At what biaxial strain in the (100) plane does the density of Fe4Ni5Pt (P2/m) come to 10.235 g/cm³ (within 0.020 g/cm³)? To find out, we ran SevenNet-0 calculations in SevenNet 0.13.0. The available settings are -4.5, -3, -1.5 and 0 %, and no others can be run.

Starting at 0 %, we get 10.092 g/cm³.
So far the result is too low. The physics helps here: stretching a crystal usually lowers its density. Following that, we go to -1.5 %, which gives 10.234 g/cm³.
That lands within the tolerance, so we are done after two runs.